### Finding a crystal with a chosen effective electron mass among crystals that contain arsenic

The question is which of 13 crystals that contain arsenic has an effective electron mass of 0.30 mₑ, to within 0.01 mₑ. To answer it, we calculate the effective electron mass candidate by candidate, using PBE in Elk. Keep in mind that the structures were first relaxed with PBEsol, and only then were the values calculated with another method. Each candidate's band gap is known from earlier calculations, as shown in this table:

\begin{tabular}{lr}
\hline
candidate & band gap (eV) \\
\hline
Al4Sb3As (P-43m) & 0.81 \\
AlAs (zinc blende) & 1.47 \\
Ca6Sb2AsN (Fm-3m) & 0.59 \\
CaCd2As2 (P-3m1) & 0.35 \\
Al3InAs2P2 (P-4m2) & 1.33 \\
Al2In2SbAsP2 (Pmm2) & 0.44 \\
CaMg2As2 (P-3m1) & 1.21 \\
Mg2AsI (P3m1) & 0.87 \\
Al3As2P (P3m1) & 1.38 \\
Al4AsP3 (P-43m) & 1.28 \\
Al2GaBAs4 (P-42m) & 0.54 \\
Li3As (Fm-3m) & 1.19 \\
GaAl3As4 (P-43m) & 1.13 \\
\hline
\end{tabular}

Earlier results tell us something useful about crystals that contain arsenic: when the band gap is larger, the effective electron mass is mostly larger as well. This guides which candidate we pick. First we calculate Al2GaBAs4 and get an effective electron mass of 0.23 mₑ. We are below the target, which points to a larger band gap. The next candidate is Al4Sb3As, with a band gap of 0.81 eV, and it gives 0.17 mₑ. Here the rule of thumb fails, since Al4Sb3As gives a value further from the target. The band gap is not all that matters, so we keep searching. To bring the value up, we go to a crystal with a larger band gap: Al4AsP3, at 1.28 eV. This gives 0.30 mₑ. This crystal matches the target of 0.30 mₑ, so we are done after three runs.